The aim was a maximum zone-centre phonon frequency without LO shift of 768 cm⁻¹ for ZnBe3O4 (I-42m), to within 1 cm⁻¹, by adjusting the biaxial strain in the (001) plane. The calculations used PBEsol in VASP. Please keep in mind that only 0, +0.5, +1 and +1.5 % can be computed. Intermediate settings are not accessible.

At 0 %, the calculation gives 786 cm⁻¹. An extreme setting was used first, and the value it produced is too high. The remaining options are all on one side, so the next run is at +1 %, with the result 774 cm⁻¹. A straight line through the last two runs reaches the target at about +1.50 %. The nearest available setting is +1.5 %, which gave 768 cm⁻¹. This lies within the tolerance, so the search ends here.

The table that follows lists each of the runs described above, in the order in which they were carried out.

| strain (%) | max. phonon at Γ, no LO shift (cm⁻¹) |
|---|---|
| 0 | 786 |
| 1 | 774 |
| 1.5 | 768 |